# Searching crystals of space group F-43m for a given volume per atom

Here's the question. We have 13 crystals of space group F-43m. Which one has a volume per atom of 18.7 Å³, within 0.8 Å³? We calculate the volume per atom with PBE in VASP, one candidate at a time.

We don't have to calculate the mean atomic mass. It's already known for every candidate:

| candidate | mean atomic mass (u) |
|---|---|
| HfAu4Sb | 181 |
| Sc4AlAs | 47 |
| HfTi4Si | 66 |
| ZrH5 | 16 |
| ZrPdSi4 | 52 |
| TaWSi4 | 80 |
| TiH5 | 9 |
| Ge2Sb | 89 |
| HfH5 | 31 |
| PdIrSi4 | 68 |
| PtSiGe4 | 86 |
| LiAl7 | 24 |
| Hf2TiTe5 | 130 |

Here is a useful trend. Among crystals of space group F-43m, when the mean atomic mass is higher, the volume per atom is mostly larger too. Earlier results show this. We follow it.

First candidate: ZrPdSi4. Result: 15.0 Å³. The value is too low, so we move to a higher mean atomic mass. We take HfTi4Si (66 u) and get 17.4 Å³. Too low. So next we want a higher mean atomic mass. That's PdIrSi4, at 68 u. It gives 14.2 Å³. The rule of thumb didn't hold for PdIrSi4. Its result is further from the target. The mean atomic mass alone doesn't decide it. We carry on. Because the last result is too low, PtSiGe4 is chosen next for its higher mean atomic mass, 86 u. It yields 19.0 Å³. Good. This is the crystal we wanted.